At which biaxial strain in the (0001) plane does the density of Zr3Mo3Bi2 (R32) come to 10.74 g/cm³, within 0.02 g/cm³? The following runs with PET-MAD-S 1.6 in UPET settle this. Calculations are available only at the following settings: -3, -2, -1 and 0 %.

The search begins with a run at 0 %, which gives 10.38 g/cm³.
The current value is too low. Since stretching a crystal usually lowers its density, the next setting has to lie on the side that corrects this, which is -2 %. It gives 10.62 g/cm³.
From a straight line through the last two points, the target should lie near -3.0 %. The nearest setting we can use is -3 %, and it gives 10.75 g/cm³.
Since this is close enough to 10.74 g/cm³, within the tolerance, no further runs are needed. The search took three runs in total.